We want the biaxial strain in the (001) plane at which TaNb4N5 (Amm2) has a mean nearest-neighbour distance of 2.235 Å, with a tolerance of 0.001 Å. Each run is an r2SCAN calculation in VASP. Only the following settings can be used in a run: 0, +0.75, +1.5 and +2.25 %.

The first run, at 0 %, gives 2.225 Å.

At this point the result is too low. It is known that stretching a crystal usually moves its atoms apart. Applying this, the next setting is +1.5 %, and the run gives 2.235 Å.

The result meets the target of 2.235 Å within the tolerance. The search stops here.